A target volume per atom among crystals of space group R3m

The task is to find, among 10 crystals of space group R3m, a crystal with a volume per atom of 10.296 Å³, to within 0.600 Å³. Each candidate is calculated separately with SevenNet-l3i5 in SevenNet 0.13.0.

The mean atomic mass of every candidate is known beforehand and is shown below.

\begin{tabular}{lr}
\hline
candidate & mean atomic mass (u) \\
\hline
Zr2HfCrN4 & 58.6 \\
Cd2AgAuBi2 & 157.9 \\
ZrMoSiC & 56.8 \\
MgZnTe2 & 86.2 \\
ZrSnPb2O6 & 72.0 \\
KGdSeO & 72.8 \\
ZrTi4V2N7 & 34.5 \\
Mg2CoGeO4 & 30.5 \\
Al2GaInP4 & 45.3 \\
GaTlAsP & 95.0 \\
\hline
\end{tabular}

Among crystals of space group R3m, a higher mean atomic mass has mostly gone with a larger volume per atom in earlier results. This helps us decide which candidate to try.

We start the search with MgZnTe2 and obtain 32.065 Å³.

We are above the target, so the next crystal should have a lower mean atomic mass. Mg2CoGeO4 fits, with 30.5 u, and gives 10.458 Å³.

This is within the tolerance of the target, so this crystal is the one we were looking for.